### Selecting from crystals of space group P3m1 by their band gaps

The task is to find, among 13 crystals of space group P3m1, one whose band gap is 0.89 eV within 0.20 eV. Candidates are calculated one by one with HSEsol, using VASP. For the structures themselves, a prior relaxation with PBEsol was used. For every candidate the mean atomic mass is known in advance. The values are given below.

| candidate | mean atomic mass (u) |
|---|---|
| Sc2AlGaN4 | 30.3 |
| MgZnSeS | 50.2 |
| GaBN2 | 27.1 |
| Cd2HgSeS2 | 94.8 |
| AlBSbAs | 58.6 |
| InBN2 | 38.4 |
| AlBN2 | 16.5 |
| ScAlB2N4 | 18.7 |
| Sc3AlIn2N6 | 39.6 |
| CuAsS2 | 50.6 |
| ScAl3Ga2N6 | 29.1 |
| ScAlGaN3 | 30.6 |
| Al3Sb2P | 59.2 |

For crystals of space group P3m1, earlier results link a higher mean atomic mass to a smaller band gap in most cases. The choice of the next candidate follows this rule.

1. For InBN2, the first candidate, the calculation gives 1.89 eV.
2. Above the target as it is, this result calls for a crystal with a higher mean atomic mass. The choice falls on MgZnSeS, with 50.2 u, which gives 3.02 eV.
3. Here the rule of thumb fails, as the value for MgZnSeS has moved away from the target. Other factors besides the mean atomic mass must play a part, and further candidates are needed. With the last value too high, Cd2HgSeS2 is taken next, as its mean atomic mass (94.8 u) is higher. The calculation yields 0.84 eV.

Here the target of 0.89 eV is met, and the crystal in question has been found after three runs.